This example asks at which strain along [11-20] under uniaxial stress the volume per atom of Zr (hcp) equals 23.52 Å³, to within 0.01 Å³. We answer it by calculations in CP2K 2026.2 with PBE. Calculations are available only at the following settings: -1, 0, +1 and +2 %.

We start at 0 % and obtain 23.38 Å³.

The value so far is too low. Since stretching a crystal usually gives it more volume, the next setting should lie on the side this indicates, so we try +2 %. It gives 23.52 Å³.

That is close enough to 23.52 Å³, and the search stops after two runs.